**Selecting from crystals that contain phosphorus by formation energy**

Using PBEsol in VASP, we calculate the formation energy of 11 crystals that contain phosphorus one at a time until we find one that reaches -0.328 eV/atom within 0.040 eV/atom. Earlier calculations provide the volume per atom for each of the candidates, and we collect these values in the table that follows.

```json
[
  {"candidate": "In6Sb2AsP3", "structure": "Cm", "volume per atom (Å³)": 28.8},
  {"candidate": "In4SbAs2P", "structure": "Amm2", "volume per atom (Å³)": 29.1},
  {"candidate": "Au3PTe4", "structure": "I-42m", "volume per atom (Å³)": 29.0},
  {"candidate": "ScB4P5", "structure": "R3m", "volume per atom (Å³)": 13.2},
  {"candidate": "Cu3AgP4Se4", "structure": "Pm", "volume per atom (Å³)": 19.7},
  {"candidate": "Ta2NbP3", "structure": "Amm2", "volume per atom (Å³)": 15.5},
  {"candidate": "EuZn2SbP", "structure": "P3m1", "volume per atom (Å³)": 21.9},
  {"candidate": "Sc4SbP3", "structure": "Pm-3m", "volume per atom (Å³)": 19.8},
  {"candidate": "Al2GaIn4P7", "structure": "R3m", "volume per atom (Å³)": 23.1},
  {"candidate": "Ga6Cu2As3PTe4", "structure": "Fmm2", "volume per atom (Å³)": 24.3},
  {"candidate": "Ga2Ni6P", "structure": "P-62m", "volume per atom (Å³)": 11.3}
]
```

Earlier results for crystals that contain phosphorus show that those with a larger volume per atom mostly have a higher formation energy, and this guides our choice among the candidates. For the first candidate, EuZn2SbP, the formation energy comes to -0.570 eV/atom. Since the value is too low, the search turns to a larger volume per atom, choosing Ga6Cu2As3PTe4 (24.3 Å³). It gives -0.269 eV/atom. A linear estimate from the last two results places the target near a volume per atom of 23.8 Å³. Among those left, Al2GaIn4P7 comes closest with 23.1 Å³, and the calculation gives -0.310 eV/atom. The result lies close enough to the target of -0.328 eV/atom, and this crystal is therefore the one sought.